**Finding the strain along [0001] under uniaxial stress that gives TiSiC2 (P6_3mc) a chosen minimum direct gap**

At what strain along [0001] under uniaxial stress does the minimum direct gap of TiSiC2 (P6_3mc) reach 1.195 eV, to within 0.006 eV? We answer this with PBE calculations in Quantum ESPRESSO 7.5. Calculations are available only at -3, -1.5, 0, +1.5 and +3 %, so the answer has to be one of these settings.

The search opens with a run at 0 %, which gives 1.226 eV. This is too high, and a single run does not tell us which way to move, so a second run is made at -1.5 %. It gives 1.255 eV.

A linear estimate based on the last two results gives about +1.6 %. The closest setting available is +1.5 %, and there the result is 1.197 eV. That is close enough to 1.195 eV, and the search stops after three runs.